We want to find the biaxial strain in the (100) plane that brings the density of Pb4TeSe2S (Cm) to 8.36 g/cm³, give or take 0.01 g/cm³, using PBEsol in VASP 6.6.1. Runs can be done at -1.5, -0.75, 0, +0.75 and +1.5 %, but not at any setting in between or beyond.

We start at 0 % and get 8.24 g/cm³. Physics helps here: stretching a crystal usually lowers its density. As the current value is too low, we move to -1.5 %. The result is 8.36 g/cm³. This result is close enough, so no further runs are needed.